Screening crystals that contain oxygen by density

The question: which of 10 crystals that contain oxygen has a density of 10.18 g/cm³, within 0.10 g/cm³? The density is calculated with MACE-MPA-0 in MACE, one candidate at a time. Each candidate's mean atomic mass is known in advance, as follows:

| candidate | mean atomic mass (u) |
|---|---|
| Na2ScInO4 (P-3m1) | 34 |
| BaPt3O6 (Cmmm) | 82 |
| RbLaIrO4 (I4mm) | 69 |
| NbPb2SbO6 (Pmm2) | 73 |
| ScBiSeO2 (I4mm) | 73 |
| Mg2GeO4 (spinel) | 26 |
| Sr2ZrHfO6 (P2_1/c) | 54 |
| CsGaSO (Pmm2) | 63 |
| Ba3Zr2HfO9 (P4/mmm) | 61 |
| HfTi2TaO8 (Cmm2) | 49 |

The trend holds within crystals that contain oxygen. Earlier results link a higher mean atomic mass to a higher density in most cases. So the mean atomic mass guides the choice.

The search begins with Mg2GeO4, which gives 4.19 g/cm³. Too low. The next choice is NbPb2SbO6, whose mean atomic mass is higher, at 73 u. Its result is 7.20 g/cm³. We are below the target. We pick a crystal with a higher mean atomic mass. That is BaPt3O6, with 82 u, and it gives 10.16 g/cm³. This is the crystal we wanted. No further candidates are needed.